To find the biaxial strain in the (100) plane at which the minimum direct gap of Mo4Se3S5 (Cm) comes to 1.243 eV (within 0.010 eV), I ran PBE+D3(BJ) calculations in VASP. Keep in mind that calculations could only be done for -3.6, -2.4, -1.2 and 0 %.

I began at 0 % and got 1.312 eV. With the first run at the end of the range already too high, the search could only move one way. Running −1.2 % gave 1.246 eV. That is within tolerance of the target, so the search stops here.